**Selecting from crystals of three elements by volume per atom**

One candidate at a time, the volume per atom of 10 crystals of three elements is calculated with MACE-MPA-0 in MACE 0.3.16 until one lies within 0.700 Å³ of 10.141 Å³. The following table gives the mean atomic mass of each candidate, which is already known.

```
candidate                   mean atomic mass (u)
InCo4Ge3 (R3)                                 71
SnSiO4 (P2_1/c)                               35
K4Sb2O5 (Amm2)                                44
YAl3O6 (R3)                                   27
Co2CuAg (P4mm)                                72
CdSnPb (Fmmm)                                146
HfSi3O8 (Immm)                                33
CsTlBr3 (cubic perovskite)                   115
CoCuMo6 (Pm-3)                                87
CuBiO3 (R-3c)                                 64
```

Earlier results for crystals of three elements show that those with a higher mean atomic mass mostly have a larger volume per atom, and this guides the choice. For CuBiO3, the first candidate, the volume per atom comes out as 14.316 Å³. This is too high, so a crystal with a lower mean atomic mass is next: K4Sb2O5, with 44 u. It gives 21.928 Å³. This does not follow the rule of thumb: K4Sb2O5 lies further from the target than before, so more than the mean atomic mass is involved. The search continues. With the result too high, HfSi3O8 is chosen for its lower mean atomic mass of 33 u. It yields 9.162 Å³. Linear estimation from the last two results suggests a mean atomic mass of about 34 u. With 35 u, SnSiO4 is the nearest candidate left. It yields 10.132 Å³. Here the search stops, since this crystal meets the target within the tolerance.